Using PBE+D3(BJ) in VASP, we went through 13 crystals that contain hydrogen one candidate at a time, looking for one with a volume per atom of 30.4 Å³, within 0.9 Å³.

The table below gives the mean atomic mass of each candidate, which is known beforehand.

```
candidate     structure  mean atomic mass (u)
KLiH2O2              C2                 13.34
GaH3O3           P2_1/c                 17.25
KP2HO6              R32                 19.80
NaLiH8C6N6O8         P1                 10.74
VAsH               P3m1                 42.29
SrCaH4           P4/nmm                 21.96
Li2PH2Cl           Amm2                 13.72
CaInH2N           P-6m2                 34.18
Rb5PH2           P4/mmm                 57.54
HgH4C4N2Cl2        C2/m                 27.04
Li2H2SeO5          P2_1                 17.49
CuH4C5SN3          P2_1                 14.41
Na3HI2           P4/mmm                 53.96
```

We are guided by earlier results for crystals that contain hydrogen, in which a higher mean atomic mass mostly came with a larger volume per atom.

1. The first candidate is KP2HO6, with a volume per atom of 8.1 Å³.
2. The value lies below the target, so we move to Rb5PH2, whose higher mean atomic mass of 57.54 u should help. It gives 36.6 Å³.
3. Drawing a straight line through the last two points, we expect the target at a mean atomic mass of roughly 49.33 u. Na3HI2, at 53.96 u, is the nearest of those remaining and gives 30.8 Å³.

This is within the tolerance of the target value, so this crystal is the one we were looking for, found after three runs.